**Search over shear strain between [110] and [001] for a target minimum direct gap of GaAs (zinc blende)**

Calculations with r2SCAN+D3(BJ), performed in GPAW, were used to establish at which shear strain between [110] and [001] the minimum direct gap of GaAs (zinc blende) came to 0.84 eV within a tolerance of 0.02 eV. The calculations were restricted to 0, +2.25, +4.5 and +6.75 %, and no other settings were available.

Starting at +2.25 %, the calculation gave a value of 0.97 eV. Being too high, the result called for a second run, since one run alone did not indicate the direction. At +6.75 %, the value was 0.72 eV.

Drawing a straight line through the two most recent results gave an estimate of about +4.6 %. At +4.5 %, the nearest setting available, the value was 0.85 eV. This value satisfied the tolerance set for the target, and the search finished after three runs in total.